# Crystals of space group P2_1/m: locating a crystal with a prescribed volume per atom

To identify a crystal with a volume per atom of 12.85 Å³ (tolerance 0.40 Å³) among 14 crystals of space group P2_1/m, PBE calculations were run in VASP 6.6.1 for one candidate at a time.

The table below lists the mean atomic mass, known in advance for each candidate.

| candidate | mean atomic mass (u) |
|---|---|
| Cs6MnSb3 | 121.8 |
| Ti2TaNbMo4 | 94.2 |
| Ge2SiN4 | 32.8 |
| ZrHfPtP | 123.9 |
| Mg2Ga2O5 | 29.8 |
| HfNb | 135.7 |
| Hf2GeN4 | 69.4 |
| CaCr4Au | 74.2 |
| PtIrSi2 | 110.9 |
| LaAsO3 | 52.4 |
| PdIrSi2 | 88.7 |
| Ni3PdSiGe | 63.9 |
| Si2GeN4 | 26.4 |
| NdCoHg4 | 167.6 |

Among crystals of space group P2_1/m, earlier results showed that the volume per atom was mostly larger where the mean atomic mass was higher, and candidates were chosen accordingly.

For Ti2TaNbMo4, the first crystal calculated, the result was 16.43 Å³.

Since the value exceeded the target, the next candidate had a lower mean atomic mass. This was CaCr4Au (74.2 u), which gave 16.38 Å³.

The value was above the target. A crystal with a lower mean atomic mass, Ni3PdSiGe at 63.9 u, was calculated next and yielded 12.41 Å³.

A straight line through the last two results placed the target at a mean atomic mass of about 65.0 u. Of the remaining candidates, Hf2GeN4 came closest (69.4 u) and gave 14.93 Å³.

No further candidate was calculated. Taken together, the results and the search rule indicated mean atomic mass between 63.9 u and 69.4 u for the wanted crystal, yet no untried candidate had a value there. Of all the results, that of Ni3PdSiGe came closest, with 12.41 Å³.